## ZnO (zinc blende): adjusting biaxial strain in the (001) plane to reach a chosen volume per atom

Task for ZnO (zinc blende): tune the biaxial strain in the (001) plane until the volume per atom hits 11.718 Å³, within 0.010 Å³. All runs use PBEsol in Quantum ESPRESSO 7.5. The only settings we can calculate are -2, -1, 0, +1 and +2 %.

At 0 % the calculation returns 11.780 Å³. So far the value is too high, and stretching a crystal usually gives it more volume. This points to −1 % as the next setting. It gives 11.723 Å³. That is within the tolerance. The search takes two runs in total.